We search for the biaxial strain in the (0001) plane at which the mean nearest-neighbour distance of TaVSe4 (P-6m2) reaches 2.535 Å within 0.001 Å, computing each run with PBE+D3(BJ) in VASP. We restrict the calculations to the settings -3, -2, -1 and 0 %, since the setup admits no others.

We start at 0 % and obtain 2.542 Å. So far the value is too high. We know that stretching a crystal usually moves its atoms apart. The next run therefore uses -2 % and returns 2.527 Å. The last two runs define a line that meets the target at roughly -0.9 %. We take the nearest setting, -1 %, and get 2.535 Å. This is close enough to the target of 2.535 Å, and the protocol ends after three runs.